Screening crystals with the Heusler structure by volume per atom

Calculations with optB88-vdW in SIESTA are run on one candidate at a time to find which of 10 crystals with the Heusler structure has a volume per atom of 15.01 Å³, within 0.05 Å³. Before any calculation of the target property, the mean atomic mass of every candidate was already available, as listed below.

```
candidate,mean atomic mass (u)
TiCo2Sn,71
Ni2AgSn,86
BeGaPt2,117
Al2CuIr,77
BeAgPt2,127
Al2RhIr,87
Ni2PdSn,86
RbKAu2,130
Ni2AuSn,108
Ni2CuSn,75
```

Earlier results for crystals with the Heusler structure show that those with a higher mean atomic mass mostly have a larger volume per atom, and this guided the choice of candidates.

1. For TiCo2Sn, the first crystal tried, the result is 14.10 Å³.
2. That result is too low, so the next candidate is a crystal with a higher mean atomic mass: Al2CuIr, whose mean atomic mass is 77 u. It gives 13.74 Å³.
3. The result for Al2CuIr moved away from the target, against the rule of thumb, which shows that the mean atomic mass is not all that matters. The search continues from here. Since the value lies below the target, the search moves to a higher mean atomic mass and takes Ni2AgSn (86 u), which yields 14.98 Å³.

That result matches the target of 15.01 Å³, so this crystal is the one that was sought.